Which pressure gives AlInO3 (cubic perovskite) the change in volume per atom we want

The question is at which pressure the change in volume per atom of AlInO3 (cubic perovskite) reaches -3.52 %, within 0.10 %. I answered it with LDA calculations in the unnamed plane-wave code. At the moment the only settings I can compute are 2, 4, 6 and 8 GPa.

I started at 2 GPa. That gives -0.93 %. My first run sat at the very end of the available settings. Its value came out too high. So the search can only move in one direction. I ran 4 GPa next. The result is -1.82 %. Drawing a straight line through the last two points puts the target near 7.8 GPa. The nearest setting I can use is 8 GPa. It gives -3.49 %. That is close enough to the target of -3.52 %, and I stopped there.